It was to be found at which share of P replaced by Sb the lattice parameter a of GaB3P4 (P-43m) comes to 5.268 Å, within 0.030 Å. For this, calculations were run with PBEsol in VASP. The answer has to be looked for among 0, 25, 50, 75 and 100 %, since runs are possible at these settings only.

At 0 %, the first run gave 4.762 Å. Since the first run already used an extreme setting and its value came out too low, the search could only continue in one direction. The next run was made at 50 %, which gave 5.104 Å. By a linear estimate through the last two runs, about 74 % would be needed. At 75 %, the nearest setting available, 5.279 Å was obtained. This agrees with the target of 5.268 Å within the tolerance. In total, three runs were made.

The runs referred to above are summarised in the following table, in the order in which they were performed.

```
share replaced (%)  a (Å)
0                   4.762
50                  5.104
75                  5.279
```